## Films that contain tellurium: locating a target ionisation energy

This entry seeks, among 10 films that contain tellurium, one with an ionisation energy of 5.7 eV, within 0.1 eV. The ionisation energy is calculated for one candidate at a time with HSE06 in VASP 6.6.1. The crystal structures had been relaxed with LDA before these calculations. Each candidate's band gap, taken from earlier calculations, is shown in the following table.

```json
[
  {"candidate": "Y2Ni2SiTe(11-20)", "crystal structure": "R3m", "film": "8.6 Å", "band gap (eV)": 0.41},
  {"candidate": "CdTe(110)", "crystal structure": "zinc blende", "film": "6.8 Å", "band gap (eV)": 2.29},
  {"candidate": "Ge2SnTe2Se(11-20)", "crystal structure": "P3m1", "film": "6.2 Å", "band gap (eV)": 0.61},
  {"candidate": "Bi3SbTe5Se(010)", "crystal structure": "Cm", "film": "8.6 Å", "band gap (eV)": 0.78},
  {"candidate": "HgZnTe2(11-20)", "crystal structure": "R3m", "film": "8.8 Å", "band gap (eV)": 1.90},
  {"candidate": "Zn5Be15Te2S18(11-20)", "crystal structure": "–", "film": "9 Å, Te at the surface", "band gap (eV)": 3.33},
  {"candidate": "ZnTe(110)", "crystal structure": "zinc blende", "film": "6.4 Å", "band gap (eV)": 2.13},
  {"candidate": "InCuTe2(110)", "crystal structure": "I-42d", "film": "4.3 Å", "band gap (eV)": 1.75},
  {"candidate": "ScIn3Te4(100)", "crystal structure": "–", "film": "8 Å, Te at the surface", "band gap (eV)": 0.94},
  {"candidate": "Cd2TeS(11-20)", "crystal structure": "P3m1", "film": "8.6 Å", "band gap (eV)": 2.47}
]
```

The choice is guided by earlier results for films that contain tellurium: those with a larger band gap mostly have a higher ionisation energy.

The first candidate is Y2Ni2SiTe(11-20), with an ionisation energy of 3.2 eV.

With the result too low, Zn5Be15Te2S18(11-20) is chosen for its larger band gap of 3.33 eV. It returns 6.6 eV.

Joining the two latest results by a straight line points to a band gap of roughly 2.56 eV. Cd2TeS(11-20), with 2.47 eV, is nearest among those left and yields 6.1 eV.

From a linear estimate the target lies near a band gap of 1.78 eV. Among the candidates left, InCuTe2(110) at 1.75 eV is closest. It returns 5.3 eV.

Linear estimate: a band gap near 2.11 eV. The closest remaining candidate is ZnTe(110), at 2.13 eV, with a result of 5.6 eV.

That value meets the target of 5.7 eV, so this crystal is the one looked for.